Adjusting strain along [1-100] under uniaxial stress to reach a set mean nearest-neighbour distance for AlBN2 (P3m1)

This report covers a search for the strain along [1-100] under uniaxial stress that gives AlBN2 (P3m1) a mean nearest-neighbour distance of 1.6360 Å within 0.0007 Å, based on PBEsol calculations in Quantum ESPRESSO. No settings other than -2.25, -1.5, -0.75 and 0 % can be run.

At 0 %, the first calculation yields 1.6410 Å. The result so far is too high, and stretching a crystal usually moves its atoms apart. On that basis the search continues with −1.5 %, which returns 1.6307 Å. A straight line through the last two runs reaches the target at about −0.73 %. The nearest available setting, −0.75 %, gives 1.6356 Å. The search ends here, since the result is close enough to the target. Total: three runs.